**Which of the crystals that contain neodymium reaches the wanted maximum atomic spin moment?**

This page follows a search among 14 crystals that contain neodymium for a maximum atomic spin moment of 2.75 μB, within 0.10 μB. Each candidate gets its own PBEsol calculation in the unnamed plane-wave code.

Earlier calculations give the volume per atom for every candidate, as the following table shows.

| candidate | volume per atom (Å³) |
|---|---|
| LaNdS2 (P4/mmm) | 23.729 |
| Li2NdSm (Heusler) | 28.024 |
| NdGa3 (Cu3Au type) | 19.283 |
| Nd2GaAu2Bi (P-6m2) | 24.020 |
| NdSmZn2 (Heusler) | 23.540 |
| Nd2CoO4 (Fmmm) | 12.059 |
| Nd2SeO2 (P-3m1) | 18.386 |
| Nd2MnO4 (Fmmm) | 12.587 |
| NdCdPd (P-62m) | 22.198 |
| LaNd3S4 (Pm-3m) | 23.303 |
| Nd2NiO4 (Fmmm) | 12.226 |
| Nd2TeS2 (P-3m1) | 27.145 |
| Nd2AlFeO6 (Fm-3m) | 10.316 |
| NdBC (I4mm) | 15.296 |

We choose candidates using a trend from earlier results for crystals that contain neodymium: where the volume per atom is larger, the maximum atomic spin moment is mostly larger. For NdGa3, the first candidate, we get 3.18 μB. We need a lower result, so we take NdBC, with a smaller volume per atom of 15.296 Å³. The calculation gives 2.82 μB. This crystal meets the target of 2.75 μB, so the search ends after two runs.